## Screening tin-doped crystals for a target substitution energy

The aim is to find, among 12 tin-doped crystals, a crystal whose substitution energy is within 0.1 eV of 0.8 eV. Each candidate is calculated in turn with PET-OMat-S in UPET 0.3.1. Values of distance to the site's neighbours for all candidates, taken from earlier calculations, are as follows.

\begin{tabular}{lrrr}
\hline
candidate & crystal structure & defect & mean distance to neighbours (Å) \\
\hline
GaN & Cmc2\_1 & Sn-doped, −1.2\% biaxial strain in the (11-20) plane, cell of 32 atoms & 2.054 \\
Ca5Si3 & I4/mcm & Sn-doped, cell of 32 atoms & 3.353 \\
Al3InAs2P2 & Pm & Sn-doped, +2.4\% biaxial strain in the (001) plane, cell of 32 atoms & 2.671 \\
Ga2BiSb & I-42d & Sn-doped, cell of 32 atoms & 2.660 \\
Si4Ge & R3m & Sn-doped, cell of 30 atoms & 2.552 \\
Ti2Nb2CN3 & Pmmm & Sn-doped, cell of 32 atoms & 2.205 \\
TiSb2 & I4/mcm & Sn-doped, cell of 24 atoms & 2.957 \\
Zn2GaCuS4 & I-42m & Sn-doped, cell of 32 atoms & 2.538 \\
AlGa2Sb2As & Imm2 & Sn-doped, cell of 30 atoms & 2.786 \\
Ta2Nb4C3 & Cm & Sn-doped, cell of 27 atoms & 2.447 \\
Si9Ge5 & R3m & Sn-doped, cell of 42 atoms & 2.574 \\
InPd3 & I4/mmm & Sn-doped, cell of 32 atoms & 2.855 \\
\hline
\end{tabular}

Among tin-doped crystals, a larger distance to the site's neighbours has mostly gone with a lower substitution energy in earlier results. The choice is guided by this. For the first candidate, Sn-doped Zn2GaCuS4, the substitution energy is 1.7 eV. Being too high, the result calls for a larger distance to the site's neighbours. Sn-doped Al3InAs2P2, with 2.671 Å, gives 1.9 eV. The result for Sn-doped Al3InAs2P2 moved away from the target, against the rule of thumb, so the distance to the site's neighbours is not all that counts. The search continues. A larger distance to the site's neighbours should lower the result, so Sn-doped InPd3 (2.855 Å) is calculated next, giving -0.2 eV. A straight line through the last two results puts the target at a distance to the site's neighbours of about 2.767 Å. Of those left, Sn-doped AlGa2Sb2As (2.786 Å) comes nearest and gives 0.8 eV. This crystal matches the target of 0.8 eV within tolerance and is the one sought, found after four runs.